For Si4SnC5 (P3m1), the task is to locate the biaxial strain in the (0001) plane that gives a mean nearest-neighbour distance of 1.900 Å, with a tolerance of 0.001 Å. The runs are done with PBEsol in GPAW. We cannot choose the setting freely, because runs are possible only at -0.75, 0, +0.75 and +1.5 %.

At 0 %, the starting point, the result is 1.904 Å. Our current result is too high. We know from physics that stretching a crystal usually moves its atoms apart. This points to −0.75 % as the next setting, and the calculation gives 1.901 Å. Since this lies within the tolerance, no further runs are needed. In total the search took two runs.